Which of 9 crystals of space group Cmmm that contain oxygen has a minimum direct gap of 0.430 eV, within 0.090 eV? I calculated the minimum direct gap with LDA in the unnamed plane-wave code, one candidate at a time.

Values of the formation energy from earlier calculations are available for all candidates. They are listed here.

```
candidate  formation energy (eV/atom)
ZrHfO4                         -3.759
Ta2O5                          -3.139
NbSbO4                         -2.234
ZrGe3O8                        -2.367
NbInO4                         -2.516
ZrSi3O8                        -3.099
ScTaO4                         -3.491
NbAsO4                         -2.171
ZrTi3O8                        -3.459
```

For crystals of space group Cmmm that contain oxygen, earlier results indicate that a higher formation energy mostly goes with a smaller value of minimum direct gap, and I chose the candidates with this in mind. For the first candidate, ZrTi3O8, the minimum direct gap is 2.098 eV. The result lies above the target, so the next candidate was NbInO4, with a higher formation energy of -2.516 eV/atom. Its result is 2.094 eV. Since the result is too high, the next candidate has a higher formation energy. I chose NbSbO4 (-2.234 eV/atom), which gives 0.362 eV. This crystal is the one I was looking for.